Which of these 10 crystals that contain niobium reaches a maximum zone-centre phonon frequency without LO shift of 235.10 cm⁻¹, to within 20.00 cm⁻¹? To find out, we run LDA calculations in VASP 6.6.1, one crystal after another. Each candidate's volume per atom is known from previous calculations and is listed below.

| candidate | volume per atom (Å³) |
|---|---|
| TiNbGa2 (Pmmm) | 15.1 |
| TiNbAl2 (Heusler) | 15.7 |
| ScNbO4 (P-4m2) | 10.3 |
| TaNbBi2 (Imm2) | 22.0 |
| NbAl3 (I4/mmm) | 15.4 |
| LiNbO3 (R3c) | 10.2 |
| NbRh3 (Cu3Au type) | 14.0 |
| NbP (I4_1md) | 15.4 |
| TiNbC2 (P-6m2) | 12.3 |
| TaNbP2 (Imm2) | 15.3 |

Earlier results for crystals that contain niobium show that those with a larger volume per atom mostly have a lower maximum zone-centre phonon frequency without LO shift. This guides which candidate to try next.

The first candidate is TiNbGa2, and its maximum zone-centre phonon frequency without LO shift comes out at 280.25 cm⁻¹.

We need to come down, so we try NbAl3, whose volume per atom of 15.4 Å³ is larger. The calculation gives 363.27 cm⁻¹.

With NbAl3, the result moved away from the target. The volume per atom is a useful guide here, but not a complete one. We need to come down, so we try TiNbAl2, whose volume per atom of 15.7 Å³ is larger. The calculation gives 311.65 cm⁻¹.

The result is above the target. Next is TaNbBi2, whose volume per atom is larger at 22.0 Å³, and it comes out at 220.11 cm⁻¹.

This is the crystal we were looking for, and the search ends here.